## Target effective electron mass within crystals that contain zirconium

Calculations with PBE+D3(BJ) in VASP 6.6.1, one candidate at a time, look for an effective electron mass of 1.500 mₑ within 0.020 mₑ among 14 crystals that contain zirconium.

Earlier calculations give the band gap of each candidate:

```
candidate,structure,band gap (eV)
ZrNCl,R-3m,1.760
ZrSn3SeS7,P3m1,0.375
ZrSn2Se2S4,P3m1,0.505
Zr5Se2S8,P-3m1,0.314
ZrSnSe2S2,P-3m1,0.339
ZrHfTi2O8,Pmm2,2.262
ZrHfP2Cl2,Pm,1.732
ZrHf2SeS5,P3m1,0.381
ZrV2H2O6,P-3m1,2.563
ZrHf2TiS8,C2/m,0.346
ZrHf3N4Cl4,Cm,2.054
ZrCdBr2O2,P4mm,1.344
ZrPbI2O2,P4mm,0.987
ZrS2,CdI2 type,0.654
```

For crystals that contain zirconium, earlier results link a larger band gap mostly to a larger effective electron mass. The choice of candidates follows this.

Candidate 1 is ZrPbI2O2, with an effective electron mass of 0.862 mₑ.

Since the result falls short, the next pick has a larger band gap: ZrV2H2O6 at 2.563 eV, yielding 1.499 mₑ.

Close enough to 1.500 mₑ, so this is the crystal sought.